**Tuning BaSnPCl (single layer) to a target mean nearest-neighbour distance by way of the share of Sn replaced by Zr**

This search looks for the share of Sn replaced by Zr that brings the mean nearest-neighbour distance of BaSnPCl (single layer) to 2.8319 Å, within 0.0060 Å, using SevenNet-l3i5 in SevenNet. We can run at 0, 25, 50, 75 and 100 %, nothing in between.

At 75 % the result is 2.8055 Å. That is too low, and one run does not show which way to go, so a second run is made at 50 %. It gives 2.8165 Å. Following a straight line through the last two runs, about 15 % should hit the target. At 25 %, the nearest setting available, the result is 2.8337 Å. Target reached within the tolerance after three runs, so no further runs are needed.